Calculations with PBEsol in VASP were used to find the strain along [001] under uniaxial stress at which the transverse strain of Mn2ZnNi4Ge (C2/m) came to 0.4 %, to within 0.1 %. Runs were available for -2.4, -1.2, +1.2 and +2.4 %, and only for these.

Starting at +1.2 %, the calculation returned -0.4 %.

The value so far was too low. Because a crystal that is stretched in one direction usually shrinks across it, the next run used -2.4 %, which gave 1.0 %.

A linear estimate from the last two runs put the target at about -0.9 %. The run was made at -1.2 %, the closest setting available, and gave 0.5 %.

The search ended here, since the result was within the tolerance.